## Choosing the biaxial strain in the (001) plane that gives SiO2 (Pna2_1) a wanted minimum direct gap

At which biaxial strain in the (001) plane does the minimum direct gap of SiO2 (Pna2_1) come to 5.592 eV, within 0.010 eV? This is answered with calculations in Quantum ESPRESSO, using PBE. The available settings are limited to -3, -1.5, 0, +1.5 and +3 %.

The first run is at 0 %. It gives 5.661 eV. The result is above the target. A single run gives no direction. So a second run follows at -1.5 %, and it gives 5.696 eV. By a linear estimate, the target lies at about +3.0 %. We take the nearest available setting, +3 %. The result is 5.452 eV. The results at 0 % and +3 % bracket the target. So +1.5 %, between these two, is tried next. It gives 5.598 eV. The result falls inside the tolerance. The search is complete.